Finding the biaxial strain in the (001) plane that gives AlP (zinc blende) its wanted in-plane stress

This search targets an in-plane stress of 0.587 GPa, within 0.100 GPa, for AlP (zinc blende). The variable is the biaxial strain in the (001) plane, and revPBE+D3 calculations in SIESTA supply each value. Runs are available at -1, -0.5, +0.5 and +1 % and at no other settings.

The first run, at -1 %, gives -1.308 GPa. The current result is too low, and more stretching needs more tensile stress. The next run therefore uses -0.5 % and yields -0.654 GPa. A linear estimate places the target at about +0.45 %. Taking the nearest available setting, +0.5 %, we obtain 0.625 GPa. This is within the tolerance of the target value, so the search ends.